For NiSi (Pmmn), the pressure is sought that gives a lattice parameter c of 4.653 Å to within 0.003 Å. Each setting is evaluated with PBE in VASP. Runs can be carried out at 0, 4, 8 and 12 GPa, and at no other settings.

The search begins at 4 GPa, where the result is 4.695 Å. As the result is too high and pressure usually shortens the lattice parameters, the search moves to 8 GPa. That run gives 4.674 Å. The last two runs, joined by a straight line, point to roughly 12.0 GPa. Since 12 GPa is the nearest setting available, it is calculated next and gives 4.655 Å. The result is close enough to the target value of 4.653 Å, so the search ends after three runs.